Goal: the biaxial strain in the (001) plane at which the density of In4BP5 (Cm) reaches 4.43 g/cm³, within 0.01 g/cm³. Calculations with PBE in VASP 6.6.1 answer this. Only the settings -2, -1, 0, +1 and +2 % are available for runs.

At 0 %, the first run gives 4.54 g/cm³. So far the result is too high, and stretching a crystal usually lowers its density. The search therefore moves to +1 %, giving 4.48 g/cm³. A straight line through the last two results meets the target at about +1.8 %, so we run at the nearest available setting, +2 %, and get 4.43 g/cm³. The target, 4.43 g/cm³, is met within tolerance. Search complete.

All runs described above, in the order made:

| strain (%) | density (g/cm³) |
|---|---|
| 0 | 4.54 |
| 1 | 4.48 |
| 2 | 4.43 |